## Searching crystals with the Heusler structure for a target net spin moment per atom

The goal is a net spin moment per atom of 1.058 μB, within 0.007 μB, among 11 crystals with the Heusler structure. Each candidate is calculated in turn, using PBE in the unnamed code. Earlier calculations give the density of states near the Fermi level of each candidate, listed below.

```
candidate,DOS within 0.2 eV of the Fermi level (states/eV per atom)
MnAg2Sn,0.3
Zn2RhRu,1.3
MnRh2Sn,0.5
MnInNi2,0.7
MnNi2Hg,0.7
MnGaCo2,0.6
MnNi2Sn,0.7
Co2RuSi,1.1
MnCo2Si,0.3
MnNi2Sb,0.6
MnPd2Ge,0.5
```

Among crystals with the Heusler structure, a higher density of states near the Fermi level has mostly gone with a smaller net spin moment per atom in earlier results, and the search uses this as a guide.

First up is MnRh2Sn: 1.191 μB. With the result too high, we turn to MnInNi2, which has a higher density of states near the Fermi level (0.7 states/eV per atom). Result: 1.060 μB. This crystal is the one sought, so the search ends after two runs.